At which pressure does the mean nearest-neighbour distance of YScO3 (R-3c) reach 2.0994 Å, within 0.0010 Å? We answer this with r2SCAN calculations in VASP. The settings you can choose from are 0, 1.5, 3, 4.5 and 6 GPa, and nothing in between can be run.

Our first run is at 0 GPa. The result is 2.1057 Å.

We move to 1.5 GPa, since the value so far is too high and pressure usually brings the atoms closer together. This run gives 2.0998 Å. That is close enough: 1.5 GPa gives 2.0998 Å, within the tolerance. The search is finished after two runs.